The aim here is a band gap of 1.45 eV for MnH4Cl2O2 (C2/m), to within 0.01 eV, by adjusting the strain along [001] under uniaxial stress. Each trial is a calculation with PBEsol in VASP. Only the following settings can be computed: -3, -1.5, 0, +1.5 and +3 %.

At -3 %, the starting point, the result is 1.39 eV. The first run already used a setting at one end of the available range, and its result came out too low. That leaves only settings on one side to try, so the next run uses 0 %. It gives 1.50 eV. A straight line through the last two runs reaches the target at about -1.4 %. The nearest available setting is -1.5 %, which gives 1.45 eV. That result lies within the tolerance, and the search ends here, after three runs.